At which share of Ru replaced by Ni does the volume per atom of AlRu (CsCl type) come to 11.77 Å³, within 0.07 Å³? I used PBEsol calculations in the unnamed code to find out. The answer has to come from runs at 0, 25, 50, 75 and 100 %, as I cannot run at any other setting.

A first calculation at 0 % gives 13.18 Å³.

My first run used a setting at one end of the range, and its value came out too high. That leaves only the settings on one side, so I ran 25 % next. It gives 12.84 Å³.

The change went the right way but fell short. Going further, to 75 %, gives 12.13 Å³.

That was the right direction, but not far enough. The next run, at 100 %, gives 11.72 Å³.

The result meets the target of 11.77 Å³ within the tolerance, so the search ends after four runs.

From an interpolation between the runs, I estimate that exactly 11.77 Å³ is reached near 97.0 %.